**Finding the biaxial strain in its plane that gives SnSb2Te4 (single layer) a chosen ionisation energy**

At what biaxial strain in its plane does the ionisation energy of SnSb2Te4 (single layer) come to 5.082 eV, within 0.020 eV? To answer this, we carried out PBEsol calculations with GPAW. Only the settings -1.5, 0, +1.5 and +3 % are accessible in these calculations.

The search begins at 0 %, with a result of 4.832 eV.

This is too low, and a single run does not show in which direction to move, so a second run was made at +3 %. It gives 5.082 eV. The result falls within the tolerance, which completes the search after two runs.